The question is which share of Al replaced by Ga gives AlAgTeSe (I2_12_12_1) a density of 5.922 g/cm³, within 0.030 g/cm³. It is answered by calculations with PBEsol, carried out in VASP. Calculations are available only at the following settings: 0, 25, 50, 75 and 100 %.

A first calculation at 0 % gives 5.267 g/cm³. The search proceeds to 25 % and obtains 5.429 g/cm³. This follows from the first run, made at the edge of the range, having returned too low a value, which left only one side to explore.

The last step went the right way but not far enough, so the next run is at 75 %. It gives 5.752 g/cm³. Continuing in the same direction, the next run is made at 100 %, and gives 5.913 g/cm³. This is within the tolerance, and the search ends after four runs.

Below, the runs set out above are listed in full, in the order in which they were made.

```
share replaced (%)  density (g/cm³)
0                             5.267
25                            5.429
75                            5.752
100                           5.913
```